Matching a wanted electron affinity within a set of single layers

Among 14 single layers, one with an electron affinity of 4.367 eV, within 0.080 eV, is sought. Calculations with HSE03 in VASP are run one candidate at a time. The crystal structures were relaxed beforehand with another method, PBE.

For each candidate, earlier calculations provide the band gap. These values are given in the table.

```
candidate   band gap (eV)
Mo2SeS3             1.918
ZnCdCl4             5.208
PtSnSe4             1.417
WTe2                1.353
HfSn2S6             1.635
MoS3                1.802
Cr3CoS4Br4          1.164
Mo3Se2S4            1.889
Sb2Se3              1.090
ZrHfTiS6            1.456
ZrSn3SeS7           1.208
GaP                 1.981
CdSnCl4             3.720
ZrTiPtS6            1.529
```

For single layers, earlier results link the band gap and the electron affinity. A larger band gap mostly means a smaller electron affinity. The choice of candidates follows this rule.

For ZnCdCl4, the first candidate, the calculated electron affinity is 3.496 eV. This is too low, so the next candidate has a smaller band gap: CdSnCl4, with 3.720 eV. It gives 3.578 eV. Since the value is too low, we move to a smaller band gap. The candidate is GaP (1.981 eV), which gives 3.706 eV. Too low. A crystal with a smaller band gap is next. Sb2Se3 has 1.090 eV and gives 4.406 eV. This crystal meets the target. The search took four runs.